At which pressure does Hf3GeO8 (Cmmm) have a lattice parameter b of 9.934 Å, within 0.008 Å? To find out, we run PET-OMat-S calculations in UPET at several settings. Calculations are available only at 0, 3, 6, 9 and 12 GPa, so the answer has to be chosen from among these settings.

The search opens with a run at 0 GPa, which gives 10.050 Å.
The result up to now is too high. It is known that pressure usually shortens the lattice parameters, so the setting should be changed in that sense, and we therefore try 6 GPa, obtaining 9.969 Å.
A linear estimate based on the last two runs gives about 8.6 GPa. The nearest possible setting, 9 GPa, yields 9.933 Å.
At 9 GPa we obtain 9.933 Å, close enough to 9.934 Å, so the search is complete after three runs.